This entry determines the biaxial strain in its plane at which the minimum direct gap of Ge2SeS (single layer) reaches 1.166 eV, within 0.010 eV, using PBEsol calculations in Quantum ESPRESSO. Of all possible settings, only -1.2, 0, +1.2 and +2.4 % are covered by calculations.

At 0 %, the starting point, the result is 1.077 eV. Since one run cannot show the direction, a second is made at +2.4 % after this low value. It returns 1.255 eV. The last two runs, joined by a straight line, point to roughly +1.2 %. +1.2 % is the closest setting available and yields 1.168 eV. With that, the result lies within the tolerance, and the search stops after three runs.